Exercise: at which biaxial strain in the (001) plane does the volume per atom of Na3AlP2 (Ibam) reach 21.708 Å³, within 0.060 Å³? Calculations with r2SCAN in VASP 6.6.1 answer this. The search is restricted to -4.5, -3, -1.5 and 0 %, since no other settings can be run.

A first run at -3 % yields 21.319 Å³.

Because stretching a crystal usually gives it more volume, a result that is too low calls for 0 % next. It gives 22.153 Å³.

A linear estimate gives about -1.6 %. The nearest setting that can be run is -1.5 %. It gives 21.733 Å³.

This matches 21.708 Å³ within the tolerance, which ends the search.